# Identifying, among crystals that contain zinc, a crystal of given Young's modulus

Among 13 crystals that contain zinc, one with a Young's modulus of 87.36 GPa to within 6.00 GPa is sought. Candidates are calculated one after another, using MACE-MPA-0+D3(BJ) in MACE 0.3.16.

The table below lists the formation energy of each candidate, taken from earlier calculations.

```
candidate,structure,formation energy (eV/atom)
Zn2CdHgSeS3,Pm,-0.577
CaZn3O4,Pmm2,-1.914
Zn2Ga3InO8,Cm,-1.871
MgZn5O6,Cm,-1.788
CaZn3O4,R-3m,-1.872
Na2ZnSnO4,C222_1,-1.749
MgZnSe2,P3m1,-0.955
CaZn3O4,Amm2,-1.890
Mg2Zn3HgO6,C2,-1.778
Zn2PbI6,R3m,-0.825
MgZn2CdS4,Pm,-0.968
ScZn2Al3O8,Cm,-2.814
Zn2AlGa3O8,R-3m,-2.201
```

For crystals that contain zinc, earlier results indicate that the Young's modulus is mostly lower where the formation energy is higher. This trend is used to select the next candidate.

The search begins with Zn2Ga3InO8, which gives 147.87 GPa. The result is too high. The next candidate therefore has a higher formation energy: MgZn2CdS4, at −0.968 eV/atom, which gives 62.08 GPa. As the result lies below the target, Na2ZnSnO4 is chosen next for its lower formation energy of −1.749 eV/atom. It yields 39.19 GPa. For Na2ZnSnO4, the result departs from the target instead of approaching it. This indicates that the formation energy does not account for everything. The search continues nonetheless. Since the value falls short of the target, the search moves to a lower formation energy and takes MgZn5O6 (−1.788 eV/atom). Its result is 109.12 GPa. This is above the target, so a crystal with a higher formation energy is taken next: Mg2Zn3HgO6, with a formation energy of −1.778 eV/atom. It gives 90.46 GPa. The result agrees with the target of 87.36 GPa within the tolerance, and this crystal is therefore the one that was sought.